**Biaxial strain in the (010) plane as a control on the density of ZrTi2PdSi4 (Pm)**

Using PET-OMAD-S in UPET, we look for the biaxial strain in the (010) plane that brings the density of ZrTi2PdSi4 (Pm) to 5.48 g/cm³, allowing a tolerance of 0.01 g/cm³. No settings other than 0, +0.8, +1.6 and +2.4 % were considered in the runs.

Starting at +1.6 %, the result is 5.43 g/cm³. The current value is too low, and the physics offers a clear guide here: stretching a crystal usually lowers its density. Following this, the search turns to 0 %, where the value is 5.54 g/cm³. From a linear estimate based on the last two runs, the target should lie near +0.87 %. A run at the nearest available setting, +0.8 %, gives 5.48 g/cm³. With the result now inside the tolerance, the search ends. It required three runs in all.

The following table summarizes each of the runs described above, in order of execution.

```
strain (%)  density (g/cm³)
1.6                    5.43
0                      5.54
0.8                    5.48
```